Step by step: choosing the biaxial strain in the (001) plane for a wanted mean nearest-neighbour distance in ZnSnSb2 (I-42d)

The task: find the biaxial strain in the (001) plane at which ZnSnSb2 (I-42d) has a mean nearest-neighbour distance of 2.729 Å, give or take 0.002 Å. Calculations with PBEsol, run in CP2K, will answer it. You cannot pick any value you like here. Runs are possible at -1.2, 0, +1.2 and +2.4 %, and at no other settings.

Our first try is at +1.2 %, and it gives 2.718 Å. So far the value is too low. Since stretching a crystal usually moves its atoms apart, the next setting should lie on the side this points to, so we try +2.4 %. It gives 2.729 Å. Since this lies within the tolerance, no further runs are needed.